## A worked search: matching a target minimum direct gap among crystals that contain beryllium

We want to find, among 9 crystals that contain beryllium, a crystal with a minimum direct gap of 4.814 eV, allowing 0.300 eV either way. The minimum direct gap is calculated for one candidate after another with r2SCAN in GPAW 26.7.0.

The following table collects the volume per atom of each candidate from earlier calculations.

| candidate | structure | volume per atom (Å³) |
|---|---|---|
| NaBeAs | P6_3/mmc | 18.8 |
| Zn3BeTe4 | P3m1 | 26.9 |
| BeF2 | P3_121 | 11.2 |
| NaBeSb | P6_3/mmc | 23.1 |
| BeCdSeS | P3m1 | 21.0 |
| BeO | zinc blende | 7.0 |
| BeS | zinc blende | 14.5 |
| BeO | wurtzite | 7.0 |
| BeTe | zinc blende | 22.6 |

A useful pattern from earlier results: among crystals that contain beryllium, a larger volume per atom mostly comes with a smaller minimum direct gap. We will use this as a guide.

Starting with BeO (wurtzite), we get a minimum direct gap of 8.339 eV. To bring the value down toward the target, we try BeS, with a larger volume per atom of 14.5 Å³. The result is 6.204 eV. A linear estimate from the last two results suggests a volume per atom of about 19.4 Å³. Among the crystals still left, NaBeAs is nearest, at 18.8 Å³. Its result is 1.969 eV. The search is now finished, and it has not found the crystal we were after. From the rule behind the search and the values computed so far, the volume per atom should fall between 14.5 Å³ and 18.8 Å³. Checking the remaining candidates shows that none of them is in this range. The nearest result came from BeS, at 6.204 eV.